Tuning of Si2N2O (Cmc2_1) toward a target volume per atom by means of the biaxial strain in the (010) plane

For Si2N2O (Cmc2_1), the biaxial strain in the (010) plane is sought at which a volume per atom of 12.06 Å³ is obtained, with a tolerance of 0.03 Å³. All runs were carried out with PBE in GPAW. Runs are possible at -3.6, -2.4, -1.2 and 0 % only, and no other settings were considered.

Starting at 0 %, the calculation yields 12.28 Å³. It is known that stretching a crystal usually gives it more volume. With the value so far too high, -2.4 % was therefore calculated next, giving 11.82 Å³. The straight line through the two latest values crosses the target at roughly -1.1 %. Accordingly, -1.2 % is chosen as the nearest available setting, and 12.05 Å³ is obtained. This is within the tolerance of the target, 12.06 Å³, and the search was ended after three runs.